This section searches 10 phosphorus-doped crystals for one whose substitution energy is 1.1 eV, within 0.2 eV. Each candidate is calculated separately with PBEsol in the unnamed plane-wave code.

The table below lists the change in volume per atom of each candidate as obtained in earlier calculations.

| candidate | crystal structure | defect | change in volume (%) |
|---|---|---|---|
| SiGe3 | P-4m2 | P-doped, cell of 32 atoms | 0.5 |
| Si2Ge | P3m1 | P-doped, cell of 54 atoms | -0.5 |
| IrO2 | P4_2/mnm | P-doped, cell of 24 atoms | -3.3 |
| BaBiO3 | R-3 | P-doped, cell of 30 atoms | 3.4 |
| Ba2LaNbO6 | C2/m | P-doped, cell of 40 atoms | 3.2 |
| LiScS2 | R-3m | P-doped, cell of 52 atoms | 0.1 |
| MgZn3TeS3 | P3m1 | P-doped, cell of 32 atoms | -2.8 |
| ZnCr2Se2O2 | Cm | P-doped, cell of 28 atoms | -1.3 |
| ZnO | wurtzite | P-doped, cell of 48 atoms | 1.0 |
| Ba4Zr3O10 | I4/mmm | P-doped, cell of 34 atoms | 3.6 |

Previous results for phosphorus-doped crystals show change in volume per atom and substitution energy rising together in most cases, those with a larger change in volume per atom having a higher substitution energy. This was used to direct the search.

1. The first candidate is P-doped MgZn3TeS3, with a calculated substitution energy of 0.4 eV.
2. The result lies below the target, so P-doped ZnCr2Se2O2, whose change in volume per atom is larger at -1.3 %, is calculated next. It yields 1.0 eV.

This crystal is therefore the one sought.